Using PBEsol in GPAW, we look for the biaxial strain in the (10-10) plane that brings the band gap of BN (wurtzite) to 4.907 eV, within 0.010 eV. Calculations are available at -3.6, -2.4, -1.2 and 0 % and at no other settings.

At −2.4 %, the first run gives a value of 4.811 eV. The result lies too low. One point alone does not show the trend, so we add a run at 0 %, which yields 4.950 eV.

If we draw a straight line through the last two results, it meets the target at roughly −0.7 %. We use the closest setting, −1.2 %, and obtain 4.881 eV. Since −1.2 % and 0 % are neighbours and their results bracket 4.907 eV without either being close enough, no setting satisfies the tolerance. We report −1.2 % as the closest, with 4.881 eV, and note that linear interpolation gives about −0.7 % for the target.